The aim was to find the pressure at which the maximum zone-centre phonon frequency without LO shift of BeSe (zinc blende) reached 600 cm⁻¹, within 4 cm⁻¹. Each run was a PBEsol calculation in Quantum ESPRESSO. Only 0, 4, 8 and 12 GPa were available as settings for the runs.

The search began at 0 GPa, which gave 511 cm⁻¹.

The value from the first run, made at the edge of the available settings, was too low. This left settings on one side only. 4 GPa came next and gave 544 cm⁻¹.

A straight line through the last two runs reached the target at about 10.8 GPa. The nearest available setting was 12 GPa, which gave 599 cm⁻¹.

Since this lay within the tolerance, the search was complete.